**Selection of a crystal by band gap from crystals that contain silicon**

One candidate at a time, rSCAN calculations in GPAW give the band gap of 10 crystals that contain silicon, until one reaches 5.08 eV within 0.20 eV. Before the calculations, each structure was relaxed with PBE. Each candidate's mean atomic mass is already available, as listed below.

| candidate | mean atomic mass (u) |
|---|---|
| SiO2 (I4_1/amd) | 20.0 |
| Mn3FeSi4 (R3) | 41.6 |
| SiC (zinc blende) | 20.0 |
| CdSiGe2S5 (Cm) | 49.6 |
| Si14GeC (P-42m) | 29.9 |
| TiSi2C3 (P6_3mc) | 23.3 |
| MgSiO3 (C2/m) | 20.1 |
| ZrSiGe2O8 (C2) | 32.7 |
| Zr2Si3Ge (C2/m) | 56.6 |
| ZrSi3O8 (C222) | 25.3 |

Among crystals that contain silicon, a higher mean atomic mass has mostly gone with a smaller band gap in earlier results. The search uses this as a guide.

The first candidate is ZrSi3O8, with a band gap of 4.77 eV.

This is too low, so a crystal with a lower mean atomic mass is next: TiSi2C3, at 23.3 u. It gives 1.37 eV.

The rule of thumb fails for TiSi2C3, whose result moved away from the target. So the mean atomic mass alone does not determine the outcome. The search continues. Since the value falls short of the target, SiO2 follows, with a lower mean atomic mass (20.0 u) and a result of 6.66 eV.

A linear estimate from the last two results gives a mean atomic mass of about 21.0 u. The closest remaining candidate, MgSiO3 at 20.1 u, yields 5.20 eV.

The result meets the target of 5.08 eV within tolerance, and the search ends with this crystal after four runs.